I looked for the pressure that brings the lattice parameter a of Bi2Sb2Te3Se3 (Cm) to 19.03 Å, within 0.03 Å, using PBE+D3(BJ) in Quantum ESPRESSO 7.5. The calculations can only be done at 0, 1.5, 3 and 4.5 GPa. Any answer has to come from that set.

Starting at 1.5 GPa, the result is 19.26 Å.

The value so far is too high. Since pressure usually shortens the lattice parameters, the next setting to try is 3 GPa, which gave 19.05 Å.

That sits within the tolerance of the target, so no further runs are needed. Total: two runs.